Question: at which share of P replaced by As does the mean nearest-neighbour distance of La2Be3P4 (P-6m2) reach 2.3484 Å, within 0.0040 Å? Answered with PBE calculations in VASP. Only the settings 0, 25, 50, 75 and 100 % are open for runs.

Run 1 at 100 % yields 2.3905 Å. First run at an extreme setting: the value is too high. All remaining settings lie on one side of it. Next is 75 %, with a result of 2.3630 Å. The last two points put the target near 62 % on a straight line. Run at 50 %, the nearest available, gives 2.3506 Å. This meets the target within the tolerance, and no further runs are needed.

Runs, in the order made:

| share replaced (%) | mean nearest-neighbour distance (Å) |
|---|---|
| 100 | 2.3905 |
| 75 | 2.3630 |
| 50 | 2.3506 |